Among 10 crystals of space group Cm, one is sought whose effective electron mass equals 0.04 mₑ within 0.01 mₑ. The candidates are calculated one after the other with PW91 in GPAW. The structures entering these calculations were taken from an earlier relaxation with PBE.

Earlier calculations give the following values of band gap for the candidates.

```
candidate,band gap (eV)
Zn2Al3InO8,2.135
Zn6TeSO4,0.918
ZnBe2Cd4HgSe8,0.646
AlGa2InO6,1.672
ZnCd3Se4,0.582
Cd2TeS,0.412
Al3Ga2InN6,1.974
ScAl2GaN4,2.960
Na2LiC3N3O3,4.590
Zn2CdHgTe4,0.319
```

Earlier results for crystals of space group Cm show that those with a larger band gap mostly have a larger effective electron mass. This guides the choice of candidates. The search begins with ScAl2GaN4. Its effective electron mass is calculated to be 0.28 mₑ. As the value exceeds the target, the next candidate should have a smaller band gap. This is Zn6TeSO4, at 0.918 eV, which gives 0.12 mₑ. The result lies above the target. The next choice is therefore Zn2CdHgTe4, whose band gap of 0.319 eV is smaller. Its result is 0.04 mₑ. The result matches the target of 0.04 mₑ within the tolerance, so this crystal is the one looked for, found after three runs.